Among 14 crystals that contain lead, we search for a maximum zone-centre phonon frequency without LO shift of 338.1 cm⁻¹, with a tolerance of 30.0 cm⁻¹. The maximum zone-centre phonon frequency without LO shift is calculated for one candidate after another, with PET-MAD-S 1.6 in UPET.

The mean atomic mass of each candidate is already known. It is listed below.

```
candidate	structure	mean atomic mass (u)
Cs2CdPbCl6	Fm-3m	80
NbInPb2O6	P4/mmm	72
ZnPb2Se3	P-3m1	119
K2PbBr6	P4/mnc	85
SiPbP2	I-42d	74
Sn2Pb3Te4Se	Cm	145
CdPbTeSe	P3m1	132
Sn3Pb4Se2S5	R3m	107
Si2Ge2PbC	P3m1	70
Sn8Pb2Te5Se5	Cm	120
Li2MgPb	Heusler	61
Pb7Se5S2	C2/m	136
CsRbPb2I6	P4/mmm	139
LiLaPbP2	Pmmm	83
```

Among crystals that contain lead, a higher mean atomic mass mostly goes with a lower maximum zone-centre phonon frequency without LO shift. This is known from earlier results. It guided my choice.

For K2PbBr6, the first candidate, we get 175.2 cm⁻¹. That value is too low. We move to a lower mean atomic mass and take Li2MgPb, whose mean atomic mass is 61 u. The result is 324.6 cm⁻¹. This is within the tolerance. So this crystal is the one, found after two runs.